Here the question was which of 12 crystals that contain indium reaches a minimum optical phonon frequency of 57 cm⁻¹, to within 4 cm⁻¹. The candidates were done one after another with r2SCAN in the unnamed plane-wave code.

The table below lists the volume per atom for each candidate, as known from earlier calculations.

<table>
<tr><th>candidate</th><th>structure</th><th>volume per atom (Å³)</th></tr>
<tr><td>ScIn3O6</td><td>R3</td><td>12.495</td></tr>
<tr><td>HfIn3N4</td><td>Pm-3m</td><td>12.765</td></tr>
<tr><td>InBSbN</td><td>R3m</td><td>17.328</td></tr>
<tr><td>GaIn3As4</td><td>R3m</td><td>27.074</td></tr>
<tr><td>GaIn2As3</td><td>Imm2</td><td>26.466</td></tr>
<tr><td>GaIn2SbAs2</td><td>P-3m1</td><td>23.290</td></tr>
<tr><td>Ga2InP3</td><td>I-4m2</td><td>21.994</td></tr>
<tr><td>YSc3InN5</td><td>R3m</td><td>12.269</td></tr>
<tr><td>ScInN2</td><td>Cm</td><td>14.911</td></tr>
<tr><td>AlGa2InP4</td><td>P3m1</td><td>21.648</td></tr>
<tr><td>InS</td><td>Pnnm</td><td>24.853</td></tr>
<tr><td>Sc3AlIn2N6</td><td>P31m</td><td>13.903</td></tr>
</table>

Among crystals that contain indium, a larger volume per atom has mostly gone with a lower minimum optical phonon frequency in earlier results. I used that to guide the choice.

1. For the first run I took InS, and the result is 41 cm⁻¹.
2. The value is too low. Going to a smaller volume per atom leads to AlGa2InP4 at 21.648 Å³, which gives 55 cm⁻¹.

This crystal is the answer, since its result is within the tolerance of the target.